At what biaxial strain in the (100) plane does GdYGe2 (Amm2) have a mean nearest-neighbour distance of 2.798 Å, within 0.001 Å? This is determined by calculation, using PBEsol in the unnamed plane-wave code. Calculations can only be run at the following settings: -0.5, 0, +0.5 and +1 %.

The first run, at 0 %, gives 2.803 Å. With the current result too high, the search moves to -0.5 %, because stretching a crystal usually moves its atoms apart. The new value is 2.798 Å. That is within tolerance. The required setting is -0.5 %, giving 2.798 Å against a target of 2.798 Å, found in two runs.